### Locating a wanted density among crystals that contain germanium

Among 15 crystals that contain germanium, which one has a density of 6.5 g/cm³ to within 0.3 g/cm³? I find out by calculating candidates one by one with MACE-MPA-0, in MACE 0.3.16. The table below gives the known mean atomic mass of all candidates.

```
candidate	structure	mean atomic mass (u)
Na2SrGeS4	I-42m	41.8
Zr2Si3GeN8	C2/m	32.2
HfGeO4	P-42_1m	52.5
Si4GePbN8	Pm	36.0
Pt2Ir2SiGe3	Pm	127.6
GeO2	Pbcn	34.9
MgGeSbAs	P1	73.4
ZrHf2GeO8	I-42m	54.1
CoPdGe	P3m1	79.3
ZrTiSi2Ge2	F222	56.8
Ge3Sn	P-4m2	84.1
GeSnO4	P-42_1m	42.6
GeSnPb6C6	R3m	107.6
Ca2CdGeO5	Pmm2	38.4
BaGeO3	R-3m	51.6
```

Earlier results for crystals that contain germanium show that those with a higher mean atomic mass mostly have a higher density, and I use this to guide the choice.

A first calculation, for CoPdGe, gives a density of 9.4 g/cm³.

To bring the value down I take HfGeO4, whose mean atomic mass of 52.5 u is lower. It yields 7.8 g/cm³.

Since the result lies above the target, I choose a candidate with a lower mean atomic mass. It is Ca2CdGeO5 (38.4 u), and the result is 3.1 g/cm³.

From the last two results, a straight line points to a mean atomic mass of about 48.6 u. I take BaGeO3, whose mean atomic mass of 51.6 u is the closest remaining, and get 6.3 g/cm³.

With this result the crystal matches the target, and I stop.